To find out which thickness of a film with (11-20) faces brought the band gap of Cd2TeSe (P3m1) to 2.445 eV (within 0.050 eV), I did a series of calculations in GPAW with local orbitals with PBEsol. I used structures that had been relaxed beforehand with LDA. Runs were possible at 4.4, 6.6, 8.8 and 11 Å and at no other settings.

Starting at 8.8 Å, I got 1.633 eV. Too low, and one point was not enough to know the direction. A second run at 6.6 Å gave 1.830 eV. That moved in the right direction but fell short, so I went further, to 4.4 Å, which gave 2.446 eV. With that run inside the tolerance, the search was complete after three runs.

For reference, these were all the runs, in the order they were done:

| thickness (Å) | band gap (eV) |
|---|---|
| 8.8 | 1.633 |
| 6.6 | 1.830 |
| 4.4 | 2.446 |